Which of the 14 crystals that contain molybdenum has an effective hole mass of 2.86 mₑ, give or take 0.02 mₑ? I checked one candidate at a time with r2SCAN+rVV10 calculations in VASP. Before these calculations, I relaxed the structures with r2SCAN+D3(BJ).

From calculations done before, the band gap of each candidate is as follows:

| candidate | structure | band gap (eV) |
|---|---|---|
| Mo2TeSe3 | Imm2 | 0.9 |
| WMoTeS3 | Pm | 1.0 |
| WMo3Se4S4 | P3m1 | 0.6 |
| Mo2SeS3 | P2_1/m | 0.9 |
| WMo3S8 | Cm | 1.0 |
| Mo3TeSeS4 | Cm | 0.9 |
| Mo4Se3S5 | Cm | 0.9 |
| Mo2Se3S | P-3m1 | 0.7 |
| WMoS4 | Pmmn | 1.0 |
| WMo3Se2S6 | Cm | 0.9 |
| Mo4Se7S | Cm | 0.9 |
| WMo3S8 | Imm2 | 1.0 |
| VReMo2S8 | Imm2 | 0.6 |
| WMo3Te2S6 | Imm2 | 0.4 |

Earlier results for crystals that contain molybdenum show that those with a larger band gap mostly have a smaller effective hole mass, so I used that to guide the choice.

Starting with WMo3S8 (Cm), I got an effective hole mass of 0.70 mₑ.

Since the result was too low, I moved to a crystal with a smaller band gap, WMo3Te2S6 (0.4 eV), and got 2.85 mₑ.

That puts it within the tolerance, so I stopped the search with this crystal.